**Finding the biaxial strain in the (0001) plane that gives InN (wurtzite) the wanted elastic constant C12**

To find the biaxial strain in the (0001) plane that gives InN (wurtzite) an elastic constant C12 of 74.48 GPa (within 3.00 GPa), I ran Quantum ESPRESSO 7.5 with PBEsol at several settings. The calculations can only be done at 0, +1.5, +3 and +4.5 %, so those are the values to pick from.

The first run, at 0 %, gave 107.68 GPa. My first run was at an end of the range. The value came out too high. That leaves settings on one side only, so I moved to +3 %. It gives 81.17 GPa. That went the right way, but not far enough. Next was +4.5 %, further on. It gave 67.96 GPa. Neither +3 % nor +4.5 % is within the tolerance, though 74.48 GPa lies between their results. They are neighbours, so nothing is left to try. The nearer one is +4.5 %, at 67.96 GPa. A linear estimate gives about +3.8 %.